For Ga2SbAs (P-4m2), the biaxial strain in the (001) plane is sought at which the density equals 5.173 g/cm³ within a tolerance of 0.004 g/cm³. The calculations use PBE in VASP. At settings other than -0.5, 0, +0.5 and +1 %, no runs could be done.

Starting at 0 %, one obtains 5.201 g/cm³.

The current result is too high, and stretching a crystal usually lowers its density. This fixes the side on which the next setting is chosen. At +0.5 % the calculation gives 5.171 g/cm³.

The result 5.171 g/cm³ at +0.5 % lies within the tolerance. The search ends after two runs.

The interpolated setting for exactly 5.173 g/cm³ is about +0.467 %.